This search uses PBE+D3(BJ) in CP2K 2026.2 to find the biaxial strain in the (11-20) plane at which SiO2 (P3_221) reaches a volume per atom of 12.104 Å³ within 0.030 Å³. The calculations can only be run at the following settings: -1.5, -0.75, 0, +0.75 and +1.5 %.

We begin at 0 % and obtain 12.392 Å³. The result so far is too high. Since stretching a crystal usually gives it more volume, the next setting should lie on the side that corrects this, so we ran −1.5 %, which gave 12.103 Å³. That is close enough to the target of 12.104 Å³, and no further runs were needed. In total the search took two runs. An interpolation between the runs suggests that about −1.495 % would give exactly 12.104 Å³.